### Finding the strain along the line at right angles to a shortest lattice vector under uniaxial stress that gives C (single layer) a chosen maximum zone-centre phonon frequency without LO shift

Here we look for the strain along the line at right angles to a shortest lattice vector under uniaxial stress at which the maximum zone-centre phonon frequency without LO shift of C (single layer) equals 1589.47 cm⁻¹, within 7.00 cm⁻¹, based on LCBOP calculations in LAMMPS 22 Jul 2025. Runs are available only at the following settings: -2, -1, 0, +1 and +2 %.

The search starts at 0 %, which gives 1526.24 cm⁻¹. Since the result lies below the target and one run says nothing about the trend, a second run is made at −2 %. It yields 1632.04 cm⁻¹. From a straight line through the two latest results, the target should be reached at roughly −1.2 %. At −1 %, the nearest setting available, the result is 1587.81 cm⁻¹. The result lies within the tolerance, and the search is finished.